There are 14 crystals that contain silicon to choose from. We want a transverse speed of sound of 2.743 km/s, with a tolerance of 0.100 km/s. SevenNet computes one candidate at a time with SevenNet-l3i5.

Below, each candidate appears with its known mean atomic mass.

```
candidate             mean atomic mass (u)
FeRhSi (P-62m)                          62
ZrSi2Ge2C (Imm2)                        51
VNiSi (half-Heusler)                    46
MgZnSi2O6 (P2/m)                        24
Mg14SiPb (Amm2)                         36
Mg3SiO5 (P4/nmm)                        20
ZrSiO4 (Cmmm)                           31
VSiGe (Fdd2)                            51
Ni3IrSi4 (Pmc2_1)                       60
Zr10AlSi6Sn (P-31m)                     68
LaPt2Si2 (I4/mmm)                      117
SiGe (zinc blende)                      50
Co2Ni2SiGe3 (Pm)                        60
SnSiO3 (P2/c)                           39
```

The choice rests on earlier results for crystals that contain silicon. There, a higher mean atomic mass mostly comes with a lower transverse speed of sound.

We start with VSiGe. The result is 3.555 km/s.

The value is too high. We choose Zr10AlSi6Sn, whose mean atomic mass is higher, at 68 u. It returns 2.709 km/s.

This crystal meets the target of 2.743 km/s. The search stops here.